Using SevenNet-l3i5 in SevenNet 0.13.0, we look for the share of Mg replaced by Zn at which the mean nearest-neighbour distance of MgF2 (rutile) comes to 2.0660 Å, with a tolerance of 0.0030 Å. The calculations are possible at 0, 25, 50, 75 and 100 % and at no other setting.

We begin with a run at 25 %, which gives 2.0184 Å. The result falls short of the target. To find the direction, we need a second run, and at 50 % it gives 2.0236 Å. Since the last step brings us closer without reaching the target, we go on to 75 %, which gives 2.0354 Å. We keep the direction of the last step and go further, to 100 %, where we get 2.0649 Å. Since the value is within the tolerance, the search ends.